In this exercise, we look for the biaxial strain in the (0001) plane at which ZrHfS4 (P-3m1) has a minimum direct gap of 1.154 eV, to within 0.010 eV. The calculations use PBE+D3(BJ) in VASP. The available runs cover 0, +1.5, +3 and +4.5 %, and no other settings.

Our first run is at 0 %. The result is 1.442 eV.

With +1.5 %, the next run gives 1.340 eV. This is the only direction left, because the first run used the last setting at one end of the range and its value was too high.

A straight line through the last two runs reaches the target at about +4.2 %. The nearest available setting is +4.5 %, which gives 1.155 eV.

That is close enough to the target of 1.154 eV, and we stop after three runs.